At what strain along [110] under uniaxial stress does the effective hole mass of MgSiP2 (I-42d) come to 0.369 mₑ, within 0.004 mₑ? Calculations with HSE06 in VASP 6.6.1 will settle this. We should keep in mind that runs can only be made at the following settings: -4.5, -3, -1.5 and 0 %.

The first run, at 0 %, gives 0.355 mₑ. The first run used a setting at one end of the available range, and its value came out too low. Only settings on one side remain, so the next run uses −3 %. It gives 0.381 mₑ. Treating the last two runs as lying on a straight line, the target falls at about −1.6 %. At −1.5 %, the nearest available setting, we find 0.362 mₑ. No setting delivers a result within the tolerance. The target of 0.369 mₑ is bracketed by the adjacent settings −3 % and −1.5 %, but neither one is close enough. We therefore report −1.5 %, with 0.362 mₑ, as the nearest, and note that a linear estimate puts the target at about −2.1 %.